The task is to find the share of Te replaced by Se at which MoTe2 (single layer) has a lattice parameter b of 6.04 Å, allowing a deviation of 0.02 Å. To do so, we perform calculations with PBEsol in VASP. In the present case, a calculation can be run at 0, 25, 50, 75 and 100 % only.

At 0 %, the calculated value is 6.32 Å. Since the first run sat at the edge of the available settings and its value was too high, the remaining settings all lie on one side. Of these, 25 % is tried next and gives 6.28 Å. Since the last step brought us closer without reaching the target, we continue in the same direction to 50 %. The result is 6.27 Å. The direction was correct, but the target has not yet been reached. Continuing to 75 %, we obtain 6.05 Å. Since this value is close enough to the target of 6.04 Å, the search is complete. It took four runs.